Crystals of space group P1 screened for a target band gap

There are 13 crystals of space group P1 to choose from. We look for one with a band gap of 3.05 eV, within 0.10 eV. The band gap is calculated with WC in GPAW, one candidate at a time. The structures used here come from an earlier relaxation with PBEsol. The mean atomic mass is already known for each candidate. The table lists it.

| candidate | mean atomic mass (u) |
|---|---|
| Ga2Ag2SeS3 | 66.29 |
| Li2Sb2SeS3 | 54.07 |
| ZrHfSiO6 | 43.75 |
| Nb2SbAsO8 | 42.54 |
| GaInP2N4O2 | 33.45 |
| ZrHfW2N4O4 | 63.12 |
| AlGa2InSb3P | 84.69 |
| ZnBe2Cd3Te6 | 98.85 |
| ZnBe2Cd3Se6 | 74.54 |
| Li2Sb2Se3S | 65.80 |
| NaLiLa2Hf4O12 | 60.68 |
| Pt2Te3Se | 141.99 |
| Si2GeSnO8 | 31.29 |

Earlier data on crystals of space group P1 help here. In these, the band gap is mostly smaller where the mean atomic mass is higher. This tells us which candidate to try.

First comes Nb2SbAsO8. The calculated band gap is 1.77 eV.

This is too low. So we pick a crystal with a lower mean atomic mass: Si2GeSnO8, with 31.29 u. It gives 3.20 eV.

By a straight line through the last two results, we need a mean atomic mass of about 32.47 u. GaInP2N4O2 has 33.45 u, the nearest value left. Its result is 3.08 eV.

This crystal meets the tolerance. The search ends after three runs.